Using LDA in GPAW 26.7.0, I searched for the thickness of a hydrogen-capped film with (110) faces at which Si (diamond) has an ionisation energy of 4.81 eV, within 0.02 eV. My runs can be set up at 3.8, 5.8, 7.7 and 9.6 Å and nowhere else.

The first run, at 5.8 Å, gives 4.96 eV.

This is above the target. To learn which way to go, I made a second run at 9.6 Å and obtained 4.80 eV. The result meets the target of 4.81 eV within the tolerance, so the search ends after two runs.